For CdGeAsN (P3m1), I searched for the pressure that sets its mean nearest-neighbour distance to 2.0783 Å, within 0.0010 Å, using SevenNet-0 in SevenNet 0.13.0. Only the following settings could be computed: 0, 1, 2 and 3 GPa.

My first run, at 3 GPa, gives 2.0706 Å. So far the value was too low. It is well established that pressure usually brings the atoms closer together, so the next setting to try was 2 GPa, and it gave 2.0780 Å. This falls within the tolerance, and I stopped there.